# The minimum direct gap of crystals of space group I-4 and the search for a target value

For a set of 14 crystals of space group I-4, the task is to find one with a minimum direct gap of 1.670 eV, within 0.200 eV. Candidates are calculated one by one with r2SCAN in the unnamed plane-wave code. Below, the table lists the mean atomic mass of each candidate, which is already known.

| candidate | mean atomic mass (u) |
|---|---|
| CsAs4F13 | 37.8 |
| CsSb4F13 | 48.2 |
| CsP4F13 | 28.0 |
| ZnAg2GeTe4 | 108.0 |
| SrZrTiPbO6 | 53.0 |
| HfTiGe2O8 | 41.6 |
| SnSiO4 | 35.1 |
| LiZnPS4 | 33.1 |
| YV2InO8 | 36.1 |
| MgBeGe2As4 | 59.8 |
| LiAgB2Te4 | 80.9 |
| Sr2SiGeN4 | 41.5 |
| Li2InBS4 | 33.5 |
| Al2CuAuS4 | 55.3 |

For crystals of space group I-4, earlier results show that a higher mean atomic mass mostly goes with a smaller minimum direct gap, and the choice of candidates followed this trend.

We start with LiZnPS4, which gives a minimum direct gap of 3.503 eV.

This is too high, so a crystal with a higher mean atomic mass is next: MgBeGe2As4, whose mean atomic mass is 59.8 u. It gives 1.130 eV.

A straight line through the last two results suggests a mean atomic mass near 53.7 u. Of those remaining, SrZrTiPbO6 (53.0 u) is closest, and it gives 3.022 eV.

A straight line through the last two results puts the target at a mean atomic mass of about 57.9 u. Of the remaining candidates, Al2CuAuS4 comes nearest (55.3 u), and it gives 1.696 eV.

This is within the tolerance, and the search ended after four runs with this crystal.